Among 13 point defects in crystals that contain nitrogen, one with a defect formation energy of 7.4 eV, within 0.2 eV, was searched for by calculating candidates one by one with MACE-MPA-0 in MACE 0.3.16. The maximum shift of a host atom of each candidate, known from earlier calculations, is listed in the following table.

| candidate | crystal structure | defect | max. shift of a host atom (Å) |
|---|---|---|---|
| MnFe7N2 | P4/mmm | Fe-on-N antisite, cell of 40 atoms | 0.53 |
| ZrTiN2 | P4/mmm | O interstitial, cell of 33 atoms | 0.57 |
| ZrN | rock salt | C interstitial, cell of 33 atoms | 1.21 |
| Ga3In2N5 | R3m | N interstitial, cell of 31 atoms | 0.68 |
| Si3N4 | P31c | N vacancy (site 4 of 4), cell of 27 atoms | 0.10 |
| Sc3InN4 | Cmmm | N vacancy (next to 1 In and 5 Sc), cell of 31 atoms | 0.16 |
| Ge3Sn3N8 | R-3m | Sn-on-Ge antisite, cell of 28 atoms | 0.11 |
| ZrTi5N6 | C2/m | Zr-on-Ti antisite (site 1 of 3), cell of 24 atoms | 0.07 |
| TiNbCN | P4/mmm | C vacancy, cell of 31 atoms | 0.12 |
| TaNbCN | P3m1 | O interstitial, cell of 37 atoms | 0.15 |
| Ta5NbN3 | Cm | Ta interstitial, cell of 28 atoms | 1.89 |
| ScAlIn4N6 | Cm | Cu interstitial, cell of 37 atoms | 0.76 |
| Ti2VCN2 | P3m1 | Ti vacancy (next to 6 N), cell of 23 atoms | 0.13 |

In earlier results for point defects in crystals that contain nitrogen, those with a larger maximum shift of a host atom were mostly found to have a higher defect formation energy, and the candidates were selected accordingly.

With the Ti vacancy in Ti2VCN2 as the first candidate, the defect formation energy is 4.0 eV. The result falls short of the target. Moving to a larger maximum shift of a host atom, we calculated the Cu interstitial in ScAlIn4N6 (0.76 Å) and obtained 2.9 eV. Against the expected trend, the Cu interstitial in ScAlIn4N6 moved the result further from the target. Since the maximum shift of a host atom does not account for everything, we continued. Being too low, the value calls for a larger maximum shift of a host atom. For the Ta interstitial in Ta5NbN3, with 1.89 Å, the result is 7.3 eV. With this result within the tolerance, the crystal meets the target of 7.4 eV, and no further candidates were examined.